Among 8 films with (100) faces, one with a minimum direct gap of 2.673 eV, within 0.100 eV, is wanted. Calculations with PBE in VASP treat one candidate at a time.

The table below lists the mean nearest-neighbour distance of each candidate, as known from earlier calculations.

| candidate | crystal structure | film | mean nearest-neighbour distance (Å) |
|---|---|---|---|
| AlGa2As3(100) | Imm2 | 10.2 Å | 2.4696 |
| Al3Ga2As3P2(100) | Imm2 | 4.0 Å | 2.3516 |
| ScAlO3(100) | C2/m | 10.6 Å | 1.9011 |
| Na2MgZnSb2(100) | – | 9 Å, Mg at the surface | 2.8812 |
| GaInAsP(100) | Pmn2_1 | 8.3 Å | 2.4418 |
| Mg3ZnO4(100) | I4/mmm | 4.3 Å | 2.1213 |
| Sr4Bi2O(100) | I4/mmm | 10.1 Å | 2.8882 |
| Mg3Br4F2(100) | I4/mmm | 3.9 Å | 2.2574 |

Among films with (100) faces, a larger mean nearest-neighbour distance has in earlier results mostly gone together with a smaller minimum direct gap. The search draws on this tendency. Starting with AlGa2As3(100), we obtain 1.204 eV. The value lies below the target. A smaller mean nearest-neighbour distance is called for, and Mg3ZnO4(100), at 2.1213 Å, gives 2.699 eV. With this result the target is met within the tolerance. This crystal is the answer, and the search took two runs.